This brief seeks the strain along a shortest lattice vector under uniaxial stress that brings the minimum direct gap of InSe (single layer) to 1.87 eV within 0.01 eV, using PBEsol+D3(BJ) in GPAW. Only the following settings can be calculated: -0.8, 0, +0.8 and +1.6 %.

A first run at 0 % yields 1.98 eV. The value is too high. With only one run the direction is unknown, so a second run follows at +0.8 %, giving 1.92 eV. Drawing a straight line through the last two results gives about +1.47 %, so the next run is at +1.6 %, the nearest setting. It gives 1.87 eV. The result is close enough to the target, and no further runs are needed.